We look for the number of layers that gives CuCl (P4_2/ncm) an electron affinity of 3.469 eV, to within 0.010 eV, using PBE+D3(BJ) in VASP 6.6.1. The only settings we can calculate are 1, 2, 3 and 4 layers.

First run at 1 layer: 3.223 eV.

At the extreme setting tried first, the value is too low, so only one direction is open. The next run takes 3 layers and returns 3.473 eV. This meets the target of 3.469 eV, so no further runs are needed.